# A target net spin moment per atom among films with (11-20) faces

Which of 11 films with (11-20) faces has a net spin moment per atom of 0.185 μB, within 0.040 μB? Calculations with PBEsol in VASP 6.6.1, one candidate at a time, can find out. The atoms sit where a prior relaxation with PBE placed them.

For every candidate, the density of states near the Fermi level is known from previous calculations:

```
candidate,crystal structure,film,DOS within 0.2 eV of the Fermi level (states/eV per atom)
CoNiRu(11-20),P3m1,6.5 Å,1.54
CdNiSe2(11-20),R3m,4.1 Å,0.75
Co2Pt3Ir(11-20),–,"8 Å, Ir at the surface",1.35
TiIn(11-20),WC type,9.3 Å,1.27
Ni2Au5Pd3(11-20),–,"7 Å, Ni at the surface",0.94
KTiS2(11-20),R-3m,5.5 Å,0.49
CoRh(11-20),WC type,8.0 Å,1.47
FeSb(11-20),NiAs type,8.0 Å,1.36
TiInAs2(11-20),P3m1,8.4 Å,0.65
Al3Ni2Pt2Ru3(11-20),–,"8 Å, Ru at the surface",0.80
FeCuSe2(11-20),P3m1,5.9 Å,0.50
```

Earlier results for films with (11-20) faces show that those with a higher density of states near the Fermi level mostly have a larger net spin moment per atom as well, which helps guide the choice.

1. A calculation for Al3Ni2Pt2Ru3(11-20) opens the search and yields 0.000 μB.
2. Below the target, then. Next in line is Ni2Au5Pd3(11-20), chosen for its higher density of states near the Fermi level of 0.94 states/eV per atom, and it gives 0.215 μB.

This crystal fits, and the search ends here.